This page follows a search among 12 sheets that contain tin for a minimum direct gap of 1.7 eV, within 0.1 eV. Each candidate gets its own PBE+D3(BJ) calculation in VASP. We start from the mean nearest-neighbour distance of each candidate, which earlier calculations provide. These values appear in the table below.

| candidate | form | mean nearest-neighbour distance (Å) |
|---|---|---|
| SnSe | single layer | 2.8645 |
| Pt2SnSe6 | single layer | 2.5382 |
| ZnSn5O6 | single layer | 2.1432 |
| SnS2 | parallel, S over a deeper S | 2.5827 |
| SnO2 | single layer | 2.1192 |
| SnSe2 | 4 layers | 2.7308 |
| Zr2HfSnS8 | 2 layers | 2.5414 |
| ZnSnTe2 | 2 layers | 2.7132 |
| ZnSn3O4 | 3 layers | 2.1225 |
| SnPbO2 | 3 layers | 2.2790 |
| CdSnS2 | single layer | 2.5513 |
| Zr2PtSnS8 | single layer | 2.4721 |

Among sheets that contain tin, a larger mean nearest-neighbour distance mostly goes with a smaller minimum direct gap, according to earlier results. This guides which candidate we try.

For ZnSn5O6, the first candidate, we get 2.6 eV. Too high, so we pick Zr2PtSnS8, with a larger mean nearest-neighbour distance of 2.4721 Å, and get 1.0 eV. A straight line through the last two results puts the target at a mean nearest-neighbour distance of about 2.3282 Å. Of the crystals left, SnPbO2 comes nearest, with 2.2790 Å. It gives 1.7 eV. That makes this crystal the one we want, and we stop here.